## Choosing the pressure for MgZnO2 (R3m) to reach a set density

The question here is at which pressure the density of MgZnO2 (R3m) reaches 4.57 g/cm³, within 0.02 g/cm³. We answer it with rigid-ion Morse calculations in LAMMPS. We were able to run the calculations at 0, 3, 6 and 12 GPa, and at no other settings.

We begin at 0 GPa, which yields 4.25 g/cm³.

With the value too low, the choice of the next setting follows from the fact that pressure raises the density. Accordingly, 6 GPa is tried next, and it yields 4.43 g/cm³.

From a straight line through the latest two values, the target falls at roughly 10.7 GPa. Running the nearest setting, 12 GPa, gives 4.57 g/cm³.

This lies within the tolerance, which completes the search.